## Screening crystals that contain hafnium for a chosen effective electron mass

Which of these 9 crystals that contain hafnium has an effective electron mass of 0.31 mₑ, within 0.01 mₑ? To answer that, the candidates were calculated one at a time with r2SCAN in VASP. The structures were not relaxed with the same method. That step had been done with LDA beforehand.

Here is the minimum direct gap of each candidate, taken from earlier calculations:

```
candidate  structure  minimum direct gap (eV)
HfGeO4            Pc                     4.63
Sr2HfTiO6       P4/m                     3.25
BaCaHf2O6     P4/mmm                     4.55
BaSrHf2O6     P4/mmm                     4.56
Zr3HfO8         C222                     4.71
La2HfPbO6     P2_1/c                     3.16
HfGeSn2O8       Cmm2                     2.76
HfGe5N8          I-4                     2.16
HfSi4GeN8        R3m                     2.13
```

A helpful pattern from earlier work on crystals that contain hafnium is that those with a larger minimum direct gap mostly have a larger effective electron mass. We can use that to decide which candidate to try.

The search begins with HfGeO4. Its effective electron mass is 0.62 mₑ. Too high, so the next choice is a crystal whose minimum direct gap is smaller. That is HfGeSn2O8, at 2.76 eV, and it comes out at 0.31 mₑ. That is close enough to 0.31 mₑ, so the search stops with this crystal.